Among 13 crystals that contain lanthanum, I look for one with an elastic constant C12 of 92.7 GPa, allowing 3.0 GPa either way. Each candidate is calculated separately with PET-OMat-S in UPET 0.3.1. For each candidate, the mean nearest-neighbour distance is known from earlier calculations and is given here.

```
candidate,structure,mean nearest-neighbour distance (Å)
La4Se3S,Pm-3m,3.03
LaNdCrGa6,F-43m,2.67
LaCd2Ge2,P-3m1,2.83
LaTiBi2O6,R3,2.13
La2MnFeO6,Fm-3m,2.12
LaCeAl2Sn2,P-6m2,2.88
LaCeH6,R-3m,2.36
LiLaNi,P-62m,2.79
La3InB,Pm-3m,2.89
LiLa2NiSb4,P-4m2,2.93
La2AlFeO6,Fm-3m,2.06
LaNiPtSi2,I4mm,2.53
Sr2LaIn,Heusler,3.68
```

I choose the next candidate using a trend from earlier results: in crystals that contain lanthanum, a larger mean nearest-neighbour distance mostly comes with a lower elastic constant C12.

For LaNdCrGa6, the first crystal I calculate, the result is 29.4 GPa. Since the value is too low, I choose a crystal with a smaller mean nearest-neighbour distance, namely La2AlFeO6 at 2.06 Å. Its result is 97.8 GPa. The linear estimate from the last two results is a mean nearest-neighbour distance of about 2.11 Å. Among the remaining crystals, La2MnFeO6 with 2.12 Å is nearest, and its result is 95.8 GPa. That is too high, so I turn to a crystal with a larger mean nearest-neighbour distance: LaTiBi2O6, whose mean nearest-neighbour distance is 2.13 Å. It gives 93.4 GPa. With this crystal I have found the one with 92.7 GPa, after four runs in all.